To establish the pressure at which the lattice parameter c of In2NiSn (P3m1) equaled 9.0694 Å to within 0.0100 Å, a series of PBE calculations was run in VASP. Only the settings 0, 2, 4 and 8 GPa were available for the calculations.

A first calculation was performed at 0 GPa and yielded 9.1710 Å.

Because pressure usually shortens the lattice parameters and the last result was too high, the search proceeded to 2 GPa. This run gave 9.0744 Å.

The target of 9.0694 Å was thus met within the tolerance, and no further runs were made.